The question was at which pressure the mean nearest-neighbour distance of CuAu2Sn3 (R-3c) reached 2.702 Å, within 0.002 Å. We answered it with PET-MAD-S 1.6 calculations in UPET 0.3.1. The available settings were 0, 1.5, 3 and 4.5 GPa. No others could be used.

We started at 3 GPa. The result was 2.675 Å.

The current value was too low. The next step followed from the fact that pressure usually brings the atoms closer together. We chose 0 GPa. It gave 2.703 Å. This lay within the tolerance of the target, so we stopped.